## Finding a crystal with a set density of states near the Fermi level among crystals of space group P-3m1

Among 8 crystals of space group P-3m1, which reaches a density of states near the Fermi level of 0.23 states/eV per atom to within 0.01 states/eV per atom? SIESTA calculations with vdW-DF-cx, one candidate at a time, will tell. Geometries come from an earlier relaxation with PBEsol.

The candidates and their known mean atomic mass:

```json
[
  {"candidate": "TiTa2CN2", "mean atomic mass (u)": 75},
  {"candidate": "NbPb2SbTe6", "mean atomic mass (u)": 139},
  {"candidate": "HfW2N3", "mean atomic mass (u)": 98},
  {"candidate": "Al3Ni2", "mean atomic mass (u)": 40},
  {"candidate": "Hf5MoC4", "mean atomic mass (u)": 104},
  {"candidate": "CoIr", "mean atomic mass (u)": 126},
  {"candidate": "Hf2TiCN2", "mean atomic mass (u)": 74},
  {"candidate": "Al3Pd2", "mean atomic mass (u)": 59}
]
```

Among crystals of space group P-3m1, a higher mean atomic mass has mostly gone with a higher density of states near the Fermi level in earlier results, and the search uses this.

TiTa2CN2 comes first and gives 0.39 states/eV per atom. The result is above the target. We move to a lower mean atomic mass and take Al3Pd2 (59 u), which gives 0.24 states/eV per atom. It meets the target 0.23 states/eV per atom, and the search ends with this crystal.